Finding the pressure at which Zn2SeS (R3m) reaches a chosen mean nearest-neighbour distance

We wish to determine the pressure that brings the mean nearest-neighbour distance of Zn2SeS (R3m) to 2.3394 Å, to within 0.0010 Å. The calculations are made in VASP 6.6.1 with PBEsol. In the present case, a calculation can be run at 0, 1, 2 and 3 GPa only.

A first calculation is made at 0 GPa. The result is 2.3502 Å. Our result is too high, and we use what is known to decide the next step. As pressure usually brings the atoms closer together, the appropriate setting is 1 GPa. With it we obtain 2.3397 Å. Since this value is close enough to the target of 2.3394 Å, the search is complete. It took two runs.